The aim was to identify, among 9 films with (110) faces that contain sulfur, a crystal whose electron affinity is 3.46 eV to within 0.09 eV, with each candidate calculated in turn by r2SCAN in GPAW. For each candidate, the table below gives the band gap obtained in earlier calculations.

| candidate | crystal structure | film | band gap (eV) |
|---|---|---|---|
| HgS(110) | zinc blende | 10.4 Å | 0.81 |
| Ga2GeS(110) | I-42d | 4.0 Å | 1.75 |
| Zn3SO2(110) | Cmc2_1 | 10.2 Å | 2.20 |
| CdS(110) | zinc blende | 10.3 Å | 1.95 |
| AlCuS2(110) | I-42d | 7.4 Å | 2.08 |
| Sr2SeS(110) | P4/mmm | 6.2 Å | 3.13 |
| ZnS(110) | zinc blende | 15.4 Å | 2.87 |
| Mg2SeS(110) | P4/mmm | 13.3 Å | 2.97 |
| ZrSnS4(110) | Imma | 10.3 Å | 1.38 |

In earlier results for films with (110) faces that contain sulfur, crystals with a larger band gap mostly had a smaller electron affinity, which guides the selection here. For the first candidate, Sr2SeS(110), the calculation gives 1.67 eV. Since the result falls short of the target, we moved to a smaller band gap and calculated CdS(110) (1.95 eV), obtaining 4.26 eV. On a linear estimate, the target should be met at a band gap near 2.31 eV. Zn3SO2(110), with a band gap of 2.20 eV, is the nearest of the remaining crystals and gives 4.41 eV. The value for Zn3SO2(110) departs further from the target, against the expected trend, so the band gap is evidently not the only factor. Being too high, this led us to a candidate with a larger band gap, namely ZnS(110) (2.87 eV), for which the calculation gives 3.45 eV. This crystal is therefore the one that was looked for, and the search ends after four runs.